## Finding the strain along [11-20] under uniaxial stress that gives CuCl (wurtzite) a set mean nearest-neighbour distance

At which strain along [11-20] under uniaxial stress does the mean nearest-neighbour distance of CuCl (wurtzite) come to 2.321 Å, within 0.001 Å? We find out with PBE in VASP 6.6.1. The runs exist for -3, -2, -1 and 0 %, and for no other settings.

We start at 0 %. The result is 2.333 Å.
Here stretching a crystal usually moves its atoms apart. Our result is too high, so −2 % is the sensible next step. It yields 2.324 Å.
We draw a straight line through the last two results. It hits the target near −2.7 %. We run at −3 %, the closest setting, and get 2.320 Å.
We are within the tolerance now, and the search stops after three runs.